## The mean nearest-neighbour distance of LaVO4 (I4_1/amd) as a function of biaxial strain in the (100) plane

We searched for the biaxial strain in the (100) plane that brought the mean nearest-neighbour distance of LaVO4 (I4_1/amd) to 1.8453 Å, to within 0.0005 Å, using PBE calculations in GPAW. Only a fixed set of settings was available for the simulations: -1, 0, +1 and +2 %.

A first calculation at 0 % yielded 1.8546 Å.

With the current value too high, the search drew on a basic fact: stretching a crystal usually moves its atoms apart. Following it, the next run was made at −1 % and gave 1.8453 Å. This settled it: −1 % gave 1.8453 Å, meeting the target of 1.8453 Å after two runs.